Goal for Al3GaIn2P2N4 (P1): find the biaxial strain in the (001) plane at which its volume per atom reaches 15.016 Å³, within 0.040 Å³. We calculate this with PET-OMat-S+D3(BJ) in UPET 0.3.1. The available settings are limited to 0, +1.2, +2.4 and +3.6 %, and the answer must be sought among these.

We started at 0 % and got 14.774 Å³. The value so far is too low. Since stretching a crystal usually gives it more volume, the next run uses +1.2 %, which gives 14.999 Å³. This falls within the tolerance of the target, and the search ends after two runs.